# A search of crystals that contain vanadium by elastic constant C44

I used PBE in SIESTA 5.4.2 to find which of 8 crystals that contain vanadium reaches an elastic constant C44 of 84.8 GPa. The tolerance was 7.0 GPa, and each run covered one candidate. I looked up the volume per atom for each candidate in earlier calculations. The table below lists them.

```json
[
  {"candidate": "VNiSi (half-Heusler)", "volume per atom (Å³)": 13.7},
  {"candidate": "VC (rock salt)", "volume per atom (Å³)": 9.0},
  {"candidate": "VZn3 (Cu3Au type)", "volume per atom (Å³)": 13.9},
  {"candidate": "ZrVCl6 (Fm-3m)", "volume per atom (Å³)": 29.5},
  {"candidate": "V2GeSn (P3m1)", "volume per atom (Å³)": 19.8},
  {"candidate": "NbV (CsCl type)", "volume per atom (Å³)": 16.0},
  {"candidate": "VNiF (R3m)", "volume per atom (Å³)": 11.5},
  {"candidate": "TaVN2 (P-6m2)", "volume per atom (Å³)": 9.9}
]
```

Among crystals that contain vanadium, a larger volume per atom mostly goes with a lower elastic constant C44. That is what earlier results show. It guided my choice here. The first candidate is NbV. Its elastic constant C44 comes out as 12.8 GPa. The value is too low. Next came VC, with a smaller volume per atom of 9.0 Å³. That gives 191.9 GPa. The linear estimate from the last two results points to a volume per atom near 13.2 Å³. The closest remaining candidate is VNiSi, with 13.7 Å³. Its result is 82.9 GPa. So this is the crystal that meets 84.8 GPa.